Density of LiMnPO4 (Pnma) as a function of biaxial strain in the (001) plane

Target for LiMnPO4 (Pnma): density of 3.388 g/cm³, tolerance 0.010 g/cm³. The setting varied is biaxial strain in the (001) plane. Calculations use PET-OMat-S in UPET 0.3.1. We can compute at -2.4, -1.2, 0, +1.2 and +2.4 %, and at no setting in between.

First run at 0 % gives 3.336 g/cm³. As stretching a crystal usually lowers its density, a value that is too low calls for a step toward −1.2 %. That run gives 3.394 g/cm³. This result is close enough to 3.388 g/cm³, and the search ends. An interpolation puts exactly 3.388 g/cm³ at roughly −1.08 %.